The density of crystals of space group P4/mmm that contain tellurium and the selection of a candidate

Among 13 crystals of space group P4/mmm that contain tellurium, the aim is to find one with a density of 6.32 g/cm³, within 0.10 g/cm³, calculating one candidate at a time with r2SCAN in GPAW. The mean atomic mass is already known for every candidate and is listed below.

| candidate | mean atomic mass (u) |
|---|---|
| SrLi4Te2Br2 | 58.93 |
| Ge3SnTe4 | 105.88 |
| HgZnTe2 | 130.29 |
| LaTiTeO2 | 69.28 |
| CdSnTeS | 97.69 |
| ZnPbTeS | 108.06 |
| In2TeSe | 109.05 |
| Ga2TeSe | 86.50 |
| AgBiTe2 | 143.01 |
| Pb4Te2SeS | 149.38 |
| Al2TeSe | 65.13 |
| Zn2TeSe | 84.33 |
| InSnTe2 | 122.18 |

For crystals of space group P4/mmm that contain tellurium, earlier results indicate that a higher mean atomic mass usually comes with a higher density. The search uses this as a guide. The first candidate is AgBiTe2, with a density of 7.98 g/cm³. Next comes Ge3SnTe4, chosen for its lower mean atomic mass of 105.88 u because the last result was too high, and it yields 6.30 g/cm³. Here the tolerance is met, and this crystal is the one that was looked for.